The question is at which biaxial strain in the (11-20) plane the in-plane stress of Ti8C5 (R-3m) reaches -1.76 GPa, within 0.40 GPa. I answer it with PET-OMat-S calculations in UPET 0.3.1. I can run the calculation at -1, -0.5, +0.5 and +1 % and at no other setting.

My first setting was -1 %, which gives -3.61 GPa. It is known that more stretching needs more tensile stress. The value I have is too low, so I stepped to -0.5 % on the appropriate side and obtained -1.77 GPa. That is within tolerance, so I stopped there.